**Identifying a crystal with a given density of states near the Fermi level among crystals of space group Ima2**

Which of the 11 crystals of space group Ima2 has a density of states near the Fermi level of 1.09 states/eV per atom, within 0.03 states/eV per atom? To answer this, candidates were calculated one after another with PBEsol in VASP 6.6.1.

Values of volume per atom for each candidate, taken from earlier calculations, are listed below.

\begin{tabular}{lr}
\hline
candidate & volume per atom (Å³) \\
\hline
TaWSi & 15.1 \\
MnFeB & 8.5 \\
SiGeC & 13.5 \\
FeSiPb & 16.3 \\
YZnSn & 22.2 \\
TiTaSi & 15.4 \\
TiCoMo & 13.7 \\
SrTaP2I & 26.2 \\
Hg2TeS & 24.5 \\
SrTaP2Br & 24.3 \\
NbCoMo & 14.3 \\
\hline
\end{tabular}

The selection relied on a trend seen in earlier results for crystals of space group Ima2, in which a larger volume per atom usually accompanies a lower density of states near the Fermi level.

SrTaP2I was calculated first, with a density of states near the Fermi level of 0.28 states/eV per atom.

Since the value was too low, SiGeC was calculated next, its volume per atom of 13.5 Å³ being smaller. The result was 0.40 states/eV per atom.

The result lies below the target. The next candidate, MnFeB, has a smaller volume per atom (8.5 Å³) and gave 1.11 states/eV per atom.

This crystal thus satisfies the target of 1.09 states/eV per atom and concludes the search.